Here the goal is a volume per atom of 14.808 Å³ for ZnSbAsO (P4/nmm), within 0.080 Å³, and the setting to vary is pressure. All runs use LDA in SIESTA. The available runs are at 0, 3, 6 and 12 GPa, and computing at any other setting was not possible.

I began at 0 GPa and got 16.540 Å³. The value so far is too high. Since pressure lowers the volume per atom, the next setting to try is 6 GPa, which gave 15.550 Å³. Drawing a straight line through the last two points puts the target near 10.5 GPa. At 12 GPa, the closest setting available, the result is 14.846 Å³. That matches 14.808 Å³ within tolerance, so the search is done.